Screening crystals that contain mercury by transverse speed of sound

Which of 9 crystals that contain mercury reaches a transverse speed of sound of 1.373 km/s, within 0.020 km/s? We answer by computing candidates in turn with RPBE in SIESTA. The following table lists the mean nearest-neighbour distance of every candidate from earlier calculations.

| candidate | structure | mean nearest-neighbour distance (Å) |
|---|---|---|
| NaAuHg | P-6m2 | 2.98 |
| RbHgF3 | cubic perovskite | 2.52 |
| MgHgTeSe | R3m | 2.72 |
| Hg4TeS3 | P-4m2 | 2.64 |
| HgTe | zinc blende | 2.88 |
| HgTe | wurtzite | 2.88 |
| Rb2CdHgF6 | Fm-3m | 2.47 |
| NaLiHg | P-6m2 | 3.01 |
| CdHgSeS | P3m1 | 2.66 |

In earlier results for crystals that contain mercury, a larger mean nearest-neighbour distance usually accompanies a lower transverse speed of sound. Candidates are chosen with this in mind.

Our first candidate, MgHgTeSe, yields 1.501 km/s.

The result is too high. We therefore pick a crystal with a larger mean nearest-neighbour distance: HgTe (wurtzite), at 2.88 Å. It gives 1.363 km/s.

The search is complete after two runs, as this crystal meets the target within the tolerance.